At what biaxial strain in the (100) plane is the density of Hf2GeSnO8 (Immm) 7.977 g/cm³, to within 0.008 g/cm³? We find out with PBEsol calculations in the unnamed plane-wave code. Runs are possible only at -0.5, 0, +0.5 and +1 %.

A run at 0 % opens the search with 8.028 g/cm³. The current result is too high. It is known that stretching a crystal usually lowers its density. This points to +1 %, which gives 7.918 g/cm³. By a straight line through the two latest runs, the target falls at about +0.46 %. The closest setting, +0.5 %, yields 7.974 g/cm³. The result is close enough to the target of 7.977 g/cm³. The search stops here.